Sought here is the biaxial strain in the (0001) plane that gives HgSe (P3_221) a density of 8.99 g/cm³ within 0.01 g/cm³. The values come from PBE+D3(BJ) in GPAW 26.7.0. Sampling is restricted to -1, -0.5, 0, +0.5 and +1 %, with nothing in between.

A first calculation at 0 % returns 9.03 g/cm³.

The value so far is too high. Since stretching a crystal usually lowers its density, the next run moves to +1 %, which gives 8.93 g/cm³.

From the last two results, a straight line suggests roughly +0.40 %. The nearest choice is +0.5 %, which gives 8.98 g/cm³.

The target of 8.99 g/cm³ is met within the tolerance, and the search is complete after three runs.

The table gives every run in order of execution.

| strain (%) | density (g/cm³) |
|---|---|
| 0 | 9.03 |
| 1 | 8.93 |
| 0.5 | 8.98 |